My aim in this section is to find the biaxial strain in its plane at which NiSe (single layer) attains a density of states near the Fermi level of 1.131 states/eV per atom, to within 0.008 states/eV per atom. The calculations were done with r2SCAN, using GPAW 26.7.0. Before these calculations, I relaxed the structures with a different method, PBE. The available data are limited to the settings 0, +1, +2 and +4 %.

The first run, at 0 %, gives 1.181 states/eV per atom. I began at one end of the range of settings, and the result there was too high. All remaining candidates lie on the opposite side, so the second run uses +1 %. It gives 1.135 states/eV per atom. With this result inside the tolerance, no further runs are needed. The search took two runs.